We seek the biaxial strain in the (001) plane that brings the density of SrVBi2 (I4/mmm) to 8.047 g/cm³, within 0.005 g/cm³, using PBEsol calculations in the unnamed code. Runs can be made only at -1.5, -1, -0.5 and 0 %.

First run, at -0.5 %: 8.014 g/cm³.
The value so far is too low. Since stretching a crystal usually lowers its density, the next setting is -1.5 %, on the side this indicates. It gives 8.087 g/cm³.
Estimate (straight line, last two runs): -0.95 %. Available setting closest to it: -1 %, with 8.050 g/cm³.
This is close enough to the target, and the search ends here after three runs.